Calculations with PBE in SIESTA 5.4.2 were used to find the biaxial strain in the (11-20) plane giving TaNbC (P3m1) a mean nearest-neighbour distance of 2.1366 Å, within 0.0030 Å. Only the settings -3, -1.5, 0, +1.5 and +3 % were available for the runs.

A first run at 0 % gave 2.1957 Å.

So far the value had been too high. It is known that stretching a crystal usually moves its atoms apart. On that basis -3 % was chosen next, and it gave 2.1385 Å. With this the target was reached within the tolerance. The search took two runs in total.